# Selecting one of the crystals of space group R3 by its formation energy

Which of 15 crystals of space group R3 has a formation energy of -2.845 eV/atom, within 0.100 eV/atom? The formation energy is calculated one candidate at a time with SevenNet-0 in SevenNet 0.13.0. Known values of the mean atomic mass for all candidates:

| candidate | mean atomic mass (u) |
|---|---|
| ScAlGaInO6 | 35.25 |
| AlGaIn2Se6 | 80.02 |
| AlInGeSnO6 | 42.91 |
| TiZn2SnO6 | 39.33 |
| TiCu2SnO6 | 38.97 |
| Mg2ZrSiO6 | 26.39 |
| BaScNbPbO6 | 57.84 |
| ScAlBi2O6 | 58.59 |
| Ni3PtSi4 | 60.44 |
| Co4Se5S3 | 60.56 |
| Y3ScIn4O12 | 48.15 |
| In3SbO6 | 56.22 |
| Ti2CdSnO6 | 42.28 |
| Co8Si3Ge5 | 57.43 |
| Y3ScO6 | 40.77 |

Earlier results for crystals of space group R3 show that those with a higher mean atomic mass mostly have a higher formation energy. This guides the choice.

The first candidate is Y3ScIn4O12. Its formation energy comes out at -2.558 eV/atom. To bring the value down, a crystal with a lower mean atomic mass is chosen. This is AlInGeSnO6 (42.91 u), which gives -1.780 eV/atom. For AlInGeSnO6, the value moved the wrong way. The mean atomic mass is therefore not the only factor. The search goes on. To bring the value down, a crystal with a lower mean atomic mass is chosen. This is Mg2ZrSiO6 (26.39 u), which gives -2.845 eV/atom. This meets the target. Mg2ZrSiO6 gives -2.845 eV/atom. The search took three runs.